**Screening crystals of space group Im-3m for a target lattice parameter a**

A lattice parameter a of 6.14 Å, with a tolerance of 0.03 Å, is to be found among 9 crystals of space group Im-3m. Each candidate is calculated separately with PBEsol in ABINIT 10.8.3. The following table lists the mean atomic mass of the candidates, which is known beforehand.

```
candidate	mean atomic mass (u)
V7Pt	69.0
TaW7	183.5
SeS3	43.8
V3Mo5	79.1
V7Rh	57.4
Se3S	67.2
MnGa4	66.8
TiW7	166.8
Ta3Mo5	127.8
```

Since earlier results for crystals of space group Im-3m show that a larger lattice parameter a is mostly found together with a higher mean atomic mass, the candidates were chosen accordingly.

1. Starting with TaW7, a value of 6.33 Å is found.
2. To bring the result down, TiW7 was tried, having a lower mean atomic mass of 166.8 u. It gives 6.30 Å.
3. A linear estimate from the last two results places the target near a mean atomic mass of 77.7 u. The closest remaining candidate is V3Mo5, at 79.1 u, which gives 6.13 Å.

This crystal meets the tolerance and is the one that was looked for.